Using PBE in VASP, the volume per atom was computed candidate by candidate to find, among 14 crystals of space group P-3m1, one at 12.67 Å³ within 0.60 Å³. The mean atomic mass, already known for every candidate, is listed in the following table.

| candidate | mean atomic mass (u) |
|---|---|
| Hf | 178.5 |
| ScAl2Sb2As | 69.6 |
| MgCd2Te3 | 105.3 |
| Si4N | 25.3 |
| Ti2BiO3 | 58.8 |
| Hf2Ge3 | 115.0 |
| Li3Ge2 | 33.2 |
| KCd2P2 | 65.2 |
| PtGe5 | 93.0 |
| Al3Co2Ni | 42.9 |
| Ca3Zr2N | 52.8 |
| ScGa2N3 | 37.7 |
| HfPdSe4 | 100.1 |
| Ag2PdS2 | 77.3 |

Among crystals of space group P-3m1, a higher mean atomic mass had mostly gone with a larger volume per atom in earlier results, and this was used to select the next candidate.

For MgCd2Te3, calculated first, the volume per atom came out as 28.29 Å³. Since the value exceeded the target, the next candidate was chosen with a lower mean atomic mass. The calculation for Li3Ge2 (33.2 u) yielded 20.00 Å³. As the result was too high, Si4N followed, with a lower mean atomic mass of 25.3 u. It gave 12.43 Å³. This crystal was therefore identified as the one sought, and the search ended after three runs.